**Adjusting share of La replaced by Sc to reach a target lattice parameter a for LaSiGe (I-4m2)**

We sought the share of La replaced by Sc at which the lattice parameter a of LaSiGe (I-4m2) reaches 5.4143 Å, within 0.0400 Å, using PBE calculations in VASP 6.6.1. Runs are available at 0, 25, 50, 75 and 100 % and at no other settings.

Starting at 25 %, we obtain 5.8661 Å. This is too high, and since a single run does not indicate which direction to take, a second run was performed at 0 %. It gives 6.0591 Å. A linear estimate based on the last two points places the target near 84 %. We therefore ran at 75 %, the closest setting available, and obtained 5.3947 Å. This meets the target within the tolerance, and the search is therefore complete.